### Searching arsenic-doped crystals for a target maximum gap near the Fermi level

Which of 13 arsenic-doped crystals has a maximum gap near the Fermi level of 3.8 eV, within 0.1 eV? The maximum gap near the Fermi level is calculated with r2SCAN+D3(BJ) in the unnamed code, one candidate at a time. The table lists the distance to the site's neighbours for each candidate, taken from earlier calculations.

```
candidate  crystal structure                      defect  mean distance to neighbours (Å)
In2S3                   R-3c  As-doped, cell of 30 atoms                           2.7139
CsAgC2              P4_2/mmc  As-doped, cell of 32 atoms                           1.7336
Cd2SeS                 P-4m2  As-doped, cell of 32 atoms                           2.5772
Se                    P3_121  As-doped, cell of 27 atoms                           2.4209
Bi2Te3                  R-3m  As-doped, cell of 35 atoms                           2.8171
HfSnSe2S2               P3m1  As-doped, cell of 24 atoms                           2.7097
WSeS                   P-6m2  As-doped, cell of 24 atoms                           2.5313
AgBC4N4                P-43m  As-doped, cell of 40 atoms                           1.6448
ZnGa2O4               spinel  As-doped, cell of 28 atoms                           2.1226
Li2O            antifluorite  As-doped, cell of 48 atoms                           2.2932
ZrS2               CdI2 type  As-doped, cell of 27 atoms                           2.6875
In2SeS                   R3m  As-doped, cell of 32 atoms                           2.5792
Mg2InSbN4             Pmn2_1  As-doped, cell of 32 atoms                           1.8171
```

Earlier results for arsenic-doped crystals show that those with a larger distance to the site's neighbours mostly have a smaller maximum gap near the Fermi level, and this guides the choice.

1. Calculated first, As-doped CsAgC2 gives a maximum gap near the Fermi level of 1.7 eV.
2. Since the value is too low, As-doped AgBC4N4 follows, with its smaller distance to the site's neighbours of 1.6448 Å. The result is 3.8 eV.

Its result matches the target of 3.8 eV within the tolerance, and the search stops after two runs.